**The mean nearest-neighbour distance of BiSbTe2Se (R3m) as a function of share of Se replaced by S**

The task is to find the share of Se replaced by S at which BiSbTe2Se (R3m) has a mean nearest-neighbour distance of 2.9939 Å, to within 0.0030 Å. The calculations use PBE+D3(BJ) in Quantum ESPRESSO. Only the settings 0, 33.3, 66.7 and 100 % are available for runs.

At 66.7 %, the first calculation yields 2.9748 Å. The result falls short of the target. A second run at 33.3 % is needed to see the trend, and it yields 2.9922 Å. This meets the target of 2.9939 Å within the tolerance, and the search stops.